Search among elemental crystals for a given product of resistivity and mean free path

Among 9 elemental crystals, one is sought whose product of resistivity and mean free path lies within 0.200 ×10⁻¹⁶ Ω m² of 6.929 ×10⁻¹⁶ Ω m². Each candidate is calculated in turn with LDA in SIESTA 5.4.2. For each candidate, the volume per atom is already available from previous calculations, as follows.

| candidate | structure | volume per atom (Å³) |
|---|---|---|
| Pt | fcc | 14.8 |
| In | I4/mmm | 25.1 |
| Si | I4_1/amd | 14.9 |
| Tl | bcc | 27.7 |
| Al | I4_1/amd | 18.5 |
| In | Cmcm | 25.2 |
| Pd | fcc | 14.1 |
| Bi | hcp | 30.4 |
| Ir | fcc | 13.9 |

Earlier results for elemental crystals show that those with a larger volume per atom mostly have a larger product of resistivity and mean free path. This guides the choice of candidates. Candidate 1: Pt. Result: 3.369 ×10⁻¹⁶ Ω m². This is too low, so a crystal with a larger volume per atom is taken next: Tl, with 27.7 Å³. It gives 8.847 ×10⁻¹⁶ Ω m². A straight line through the last two results puts the target at a volume per atom of about 23.2 Å³. Of the remaining candidates, In (I4/mmm) (25.1 Å³) comes nearest, and it gives 6.747 ×10⁻¹⁶ Ω m². This is the crystal that was sought, and the search ends.